**Finding the biaxial strain in the (001) plane at which SiSn (Pmma) reaches a target mean nearest-neighbour distance**

The question addressed here is which biaxial strain in the (001) plane brings the mean nearest-neighbour distance of SiSn (Pmma) to 2.5021 Å, to within 0.0010 Å, and it is answered by a series of GFN1-xTB calculations with tblite. The setup permits computations at 0, +1.2, +2.4 and +3.6 %, and no further settings are included in the series.

A first calculation at +3.6 % gives a value of 2.5297 Å. As the current result is too high and stretching a crystal usually moves its atoms apart, the search continues on the side this indicates, with +1.2 %. That run gives 2.5115 Å. The linear estimate from the last two runs places the target at roughly 0.0 %, so the next run is made at 0 %, the nearest setting available. It gives 2.5022 Å. This lies within the tolerance around the target of 2.5021 Å, so the search ends here after three runs.